Task: find the pressure at which the density of Zr3Hf2Ti3Si8 (Pmm2) reaches 6.86 g/cm³ within 0.04 g/cm³, using PET-MAD-S 1.6 calculations in UPET 0.3.1. Runs are possible only at 0, 3, 6 and 12 GPa.

The first run, at 0 GPa, gives 6.15 g/cm³. The value is too low. Since pressure raises the density, the next setting is 6 GPa, which gives 6.45 g/cm³. Drawing a straight line through the last two results gives roughly 14.2 GPa. The closest setting, 12 GPa, yields 6.87 g/cm³. The result is close enough to 6.86 g/cm³, so the search is complete after three runs.